This entry looks for a volume per atom of 25.37 Å³, to within 0.60 Å³, among 8 crystals that contain tin, calculating one candidate at a time with PET-OMAD-S in UPET. Known mean atomic mass for all candidates:

| candidate | structure | mean atomic mass (u) |
|---|---|---|
| Mg4HfSi2SnN8 | P1 | 35.17 |
| SnPbSe2 | Pmm2 | 120.96 |
| WSnO4 | Pnna | 61.09 |
| HfGeSn2P4 | Cm | 76.55 |
| ZnSn2S3 | P-3m1 | 66.50 |
| CdSnSbP | R3m | 95.96 |
| SnC | rock salt | 65.36 |
| Hf3SnS8 | I-42m | 75.89 |

Previous data on crystals that contain tin link a higher mean atomic mass to a larger volume per atom in most cases, and that steers which candidate comes next.

For SnC, the first candidate, the calculated volume per atom is 13.33 Å³. With the value too low, SnPbSe2 comes next for its higher mean atomic mass of 120.96 u, and it gives 27.53 Å³. Too high. Next is CdSnSbP, which has a lower mean atomic mass (95.96 u), giving 29.75 Å³. Moving on, since the result for CdSnSbP went away from the target and does not fit the tendency. The mean atomic mass does not settle everything. With the value too high, HfGeSn2P4 comes next for its lower mean atomic mass of 76.55 u, and it gives 25.53 Å³. That matches the target within tolerance, and the search ends with this crystal.